# Finding the pressure that gives LaHO (Fddd) the right lattice parameter a

The aim here is to find the pressure at which the lattice parameter a of LaHO (Fddd) reaches 7.548 Å, within 0.010 Å. Calculations with r2SCAN+SOC in the unnamed code provide the answer. Runs are available at 0, 3, 6, 9 and 12 GPa and at no other settings.

The first run, at 0 GPa, gives 7.627 Å. It is known that pressure usually shortens the lattice parameters. Since the value found so far is too high, the search shifts accordingly to 6 GPa, where the result is 7.482 Å. A straight line through the last two runs reaches the target at about 3.3 GPa. The nearest available setting is 3 GPa, which gives 7.550 Å. That is within the tolerance, so the search ends there, after three runs.